**Screening of crystals that contain praseodymium by formation energy**

The formation energy was to come to -2.564 eV/atom, within 0.090 eV/atom, for one of 8 crystals that contain praseodymium. The candidates were calculated singly with PBE+U in VASP.

The candidates, with their mean atomic mass as already known:

```
candidate     structure  mean atomic mass (u)
Ba2Pr2Co4O11     I4/mmm                    51
Pr2VFeO6         P2_1/c                    48
PrGdS3             Cmcm                    79
Pr3Mn2Sb3O14       R-3m                    51
Pr2GdNi9           R-3m                    81
Pr2Eu2Mg7Ge6       C2/m                    70
PrCoO3             Pnma                    50
Pr2MnNiO6        P2_1/c                    49
```

Among crystals that contain praseodymium, earlier results had shown that the formation energy was mostly higher where the mean atomic mass was higher. The candidates were picked with this in mind.

For Pr2MnNiO6, the first candidate, the formation energy came out as -2.776 eV/atom.

Being too low, the result pointed to a higher mean atomic mass. Ba2Pr2Co4O11 (51 u) was calculated next and gave -2.337 eV/atom.

By a straight line through the last two points, the target lay at a mean atomic mass of about 50 u. Among the remaining candidates PrCoO3 was nearest (50 u) and gave -2.559 eV/atom.

That result was within the tolerance, and the search among the crystals ended with this one.